## Finding the biaxial strain in the (0001) plane that gives Ni4Si3Ge (R3) the wanted strain normal to the plane

Here's the question: at which biaxial strain in the (0001) plane does the strain normal to the plane of Ni4Si3Ge (R3) reach 1.11 %, to within 0.10 %? We answer it with PBE calculations in VASP 6.6.1. Our options for the calculation are -1, -0.5, +0.5 and +1 %. Any answer has to be one of these.

At +0.5 %, the first calculation comes out at -0.54 %. Here is the reasoning. The value is too low, and a crystal that is stretched in a plane usually gets thinner across it. Following that, we pick -1 % and get 1.11 %. That is within the tolerance, so we stop.